We want to find the biaxial strain in the (0001) plane at which the volume per atom of WS2 (P6_3/mmc) reaches 18.12 Å³, within 0.05 Å³. To answer this, we run PBE+D3(BJ) calculations in GPAW. For this question, results are available only for 0, +1.2, +2.4 and +3.6 %.

We start with 0 % and obtain 17.40 Å³. The result is too low. Physics helps with the next choice here: stretching a crystal usually gives it more volume. Following this, we move to +1.2 %, which gives 17.75 Å³. By a linear estimate through the last two runs, the target lies near +2.5 %. The run at +2.4 %, the nearest available setting, gives 18.10 Å³. This value is close enough to the target, so the search is finished.